At which share of Sb replaced by As does Al5GaSb6 (Pm) attain a density of 4.05 g/cm³ (tolerance 0.02 g/cm³)? This is addressed with PBEsol calculations performed in VASP. Calculations are available only at the following settings: 0, 16.7, 50, 83.3 and 100 %.

The first run, at 0 %, gives 4.43 g/cm³.
An extreme setting was tried first. Its result was too high, which leaves only the settings on one side of it. Of these, 16.7 % is run next and gives 4.37 g/cm³.
The change was in the right direction but insufficient. Continuing to 83.3 % gives 4.06 g/cm³.
This agrees with the target within the tolerance. The search ends after three runs.

For reference, the full set of runs is tabulated below in order of execution.

```
share replaced (%)	density (g/cm³)
0	4.43
16.7	4.37
83.3	4.06
```